# Crystals of space group R3: screening by density

Among 12 crystals of space group R3, one with a density of 5.003 g/cm³ within 0.100 g/cm³ is sought. SevenNet-0 calculations in SevenNet treat one candidate at a time.

The mean atomic mass is already known for each candidate:

```
candidate,mean atomic mass (u)
LiTi2BiO6,40.76
Lu2ScAlO6,51.79
Sc3InO6,34.57
LiZr2BiO6,49.44
Sc2AlGaO6,28.26
Ba3Mg2ZnB3O9F3,36.16
Na2TaNbO6,41.58
YAl4Ga2InO12,32.15
MgZn5O6,37.27
NbAgWO6,53.40
BaScNbPbO6,57.84
LiHf2BiO6,66.89
```

Within crystals of space group R3, earlier data link a higher mean atomic mass with a higher density in most cases. This guides the choice, and the rule is not applied beyond crystals of space group R3.

A first calculation for Sc3InO6 yields 4.668 g/cm³. The next candidate, Ba3Mg2ZnB3O9F3, has a higher mean atomic mass of 36.16 u and gives 4.265 g/cm³. Contrary to the rule of thumb, Ba3Mg2ZnB3O9F3 moves the result away from the target, which shows that the mean atomic mass is not the only factor. The search continues. The next candidate, Na2TaNbO6, has a higher mean atomic mass of 41.58 u and gives 5.573 g/cm³. By linear estimate from the last two results, the target lies near a mean atomic mass of 39.22 u. The closest remaining candidate, LiTi2BiO6 at 40.76 u, gives 5.740 g/cm³. The result for LiTi2BiO6 moved away from the target, against the rule of thumb, so the mean atomic mass is not all that counts. The search continues. The next candidate, MgZn5O6, has a lower mean atomic mass of 37.27 u and gives 4.998 g/cm³. This crystal is the one that was looked for. No further candidates are checked.